At what biaxial strain in the (010) plane does the band gap of ZrHfSn2Se8 (C2) reach 0.867 eV, within 0.006 eV? To be settled by PBE calculations in VASP. The crystal structures used here come from relaxations done with PBEsol. Possible settings for the runs: -3, -2, -1 and 0 % only.

At 0 % the result is 0.896 eV. An end setting was used first and its value is too high. Only one side is left to search, and -2 % comes next, with 0.826 eV. From a linear estimate the target lies at about -0.8 %. The run at -1 %, as near as is available, gives 0.864 eV. That meets the target of 0.867 eV within tolerance. No further runs needed.